Searching among crystals of space group P-43m for a chosen effective hole mass

We search 8 crystals of space group P-43m for one with an effective hole mass of 0.259 mₑ, give or take 0.020 mₑ, running GLLB-SC in GPAW 26.7.0 for one candidate at a time. Before these calculations, another method, r2SCAN, relaxes the crystal structures.

Below, the table gives each candidate with its band gap from earlier calculations.

```
candidate,band gap (eV)
Cu4I3Cl,2.402
Mg4TeSe3,4.269
GaB3N4,5.884
Be4TeSe3,3.411
Cu4ICl3,2.316
Sc3AlN4,4.647
Mg3ZnSe4,3.958
Zn4TeSe3,1.913
```

Within crystals of space group P-43m, earlier results show that a larger band gap mostly means a larger effective hole mass. The search relies on this rule for these crystals only. We start with Be4TeSe3 and get 0.359 mₑ. Above target, so a smaller band gap is next: Cu4I3Cl (2.402 eV) gives 0.481 mₑ. Cu4I3Cl goes the wrong way despite its band gap. The band gap alone does not decide the outcome, and the search goes on. We need a lower value and turn to Zn4TeSe3, with a smaller band gap of 1.913 eV. It returns 0.246 mₑ. This crystal is the one the search looks for, so it stops here.